In this part we want to find which of 16 crystals of space group R-3m has a volume per atom of 16.087 Å³, within 0.700 Å³. The volume per atom is calculated for one candidate at a time with WC in SIESTA 5.4.2. Here is the mean atomic mass of each candidate, which is known before the search starts.

| candidate | mean atomic mass (u) |
|---|---|
| Sc5Al2N7 | 27 |
| BaPbF6 | 57 |
| ScAlN2 | 25 |
| Co3Ge2Se2 | 69 |
| Mg3ZnO4 | 25 |
| NaSbSe2 | 76 |
| KPb3 | 165 |
| Pb8TeSeS6 | 129 |
| Pb5Se2S3 | 129 |
| Y3GaN4 | 49 |
| Au2ClO3 | 80 |
| TaVC2 | 64 |
| AgAu | 152 |
| InAlN2 | 42 |
| TiVC2 | 31 |
| GeSnS2 | 64 |

To pick candidates, we used a trend from earlier results for crystals of space group R-3m. There, a higher mean atomic mass mostly comes with a larger volume per atom.

We started with ScAlN2, which gives 9.838 Å³. Since this is too low, the next candidate should have a higher mean atomic mass. We chose TaVC2 (64 u) and got 9.971 Å³. The result is too low. Au2ClO3, with a mean atomic mass of 80 u, is a candidate with a higher mean atomic mass, and it gives 16.061 Å³. The result for Au2ClO3, 16.061 Å³, is within the tolerance, so Au2ClO3 is our answer. The search took three runs.